## Setting the lattice parameter c of ZrReTe2S2 (P-6m2) by variation of pressure

The question is at which pressure the lattice parameter c of ZrReTe2S2 (P-6m2) reaches 13.5027 Å, within 0.0100 Å. Calculations with r2SCAN+D3(BJ) in GPAW are used to answer it. The accessible settings are limited to 0, 0.5, 1, 1.5 and 2 GPa, and the answer is therefore confined to these values.

The series began at 0 GPa, with a result of 13.5880 Å. The present result is too high, and because pressure usually shortens the lattice parameters, the appropriate side of the range is clear. The next run, at 1 GPa, returned 13.4327 Å.

A linear estimate from the last two results places the target near 0.55 GPa. The run at 0.5 GPa, the closest setting available, gave 13.5016 Å. This result falls within the accepted tolerance around the target of 13.5027 Å. No further setting was tested.